Selecting from crystals that contain carbon by formation energy

One at a time, 12 crystals that contain carbon are calculated with optB88-vdW in CP2K 2026.2 until one has a formation energy of -1.676 eV/atom, within 0.070 eV/atom.

For each candidate, the volume per atom is known from earlier calculations:

| candidate | structure | volume per atom (Å³) |
|---|---|---|
| VAlC2 | P6_3mc | 11.8 |
| TaNbCN | P-6m2 | 11.3 |
| Ti4TeSe3C2 | Amm2 | 20.9 |
| Si4Ge2SnC3 | Cm | 15.7 |
| HfTa2CN2 | P3m1 | 11.1 |
| WSiC2 | P3m1 | 11.8 |
| TaMoCN | R3m | 10.9 |
| Ti3CN2 | C2/m | 9.8 |
| ZrTaCN | R3m | 11.7 |
| TaSiC2 | P-4m2 | 12.5 |
| TaNbCN | R3m | 11.1 |
| TaSi2C3 | Cm | 12.5 |

Among crystals that contain carbon, a larger volume per atom mostly goes with a higher formation energy, according to earlier results. The search uses this.

First comes TaNbCN (P-6m2), which gives -0.879 eV/atom. This is above the target. A candidate with a smaller volume per atom should help, and Ti3CN2 has one, at 9.8 Å³. Its result is -1.716 eV/atom. Being close enough to -1.676 eV/atom, this crystal ends the search.